The task was to find, among 11 films with (110) faces that contain rhodium, one whose net spin moment per atom was 2.15 μB within 0.07 μB. Candidates were calculated one at a time with PBEsol in GPAW. The table below lists the mean nearest-neighbour distance of each candidate from earlier calculations.

| candidate | crystal structure | film | mean nearest-neighbour distance (Å) |
|---|---|---|---|
| Fe2CoRh(110) | P4/mmm | 8.2 Å | 2.4289 |
| Zr2Fe3Rh5(110) | – | 10 Å, Zr at the surface | 2.5694 |
| FePdRh2(110) | – | 8 Å, Fe at the surface | 2.5793 |
| FeRh(110) | CsCl type | 4.2 Å | 2.4998 |
| Ti5Al3Rh2(110) | – | 10 Å, Rh at the surface | 2.6704 |
| FeRh2(110) | – | 8 Å, Fe at the surface | 2.5003 |
| MnRh2Sn(110) | Heusler | 6.6 Å | 2.6145 |
| Al2Fe3Rh5(110) | – | 10 Å, Al at the surface | 2.5419 |
| In2Fe3Rh5(110) | – | 10 Å, In at the surface | 2.5489 |
| MnRh(110) | CsCl type | 8.5 Å | 2.5351 |
| NiRh2(110) | – | 8 Å, Ni at the surface | 2.4787 |

We relied on a trend seen earlier for films with (110) faces that contain rhodium, where those with a larger mean nearest-neighbour distance mostly had a smaller net spin moment per atom. The search began with In2Fe3Rh5(110), at 1.29 μB. Too low: the next choice was NiRh2(110), whose mean nearest-neighbour distance was smaller at 2.4787 Å. The result was 0.40 μB. Against the rule, the result for NiRh2(110) was further from the target. Factors other than the mean nearest-neighbour distance played a part, and the search went on. Since the result was too low, we chose Fe2CoRh(110), with a smaller mean nearest-neighbour distance of 2.4289 Å. It gave 2.14 μB. With this result the crystal was identified, and the search was complete.